The aim was to find the thickness of a film with (110) faces at which the minimum direct gap of Si2N2O (Cmc2_1) reached 5.46 eV, within 0.01 eV. This was done with HSE06@PBE calculations in GPAW. Relaxation of the crystal structures had been carried out beforehand with r2SCAN. Runs were possible at 4.7, 9.4, 14.2 and 18.9 Å and at no intermediate or further settings.

At 18.9 Å, the first run gave 5.48 eV.

At the outermost setting the value was too high. This left the settings on one side only, and of these 9.4 Å was taken next. It gave 5.39 eV.

Since the target fell between the values at 9.4 Å and 18.9 Å, 14.2 Å was chosen next. It gave 5.46 eV.

The result lay within the tolerance of the target, so the search for 5.46 eV was complete after three runs.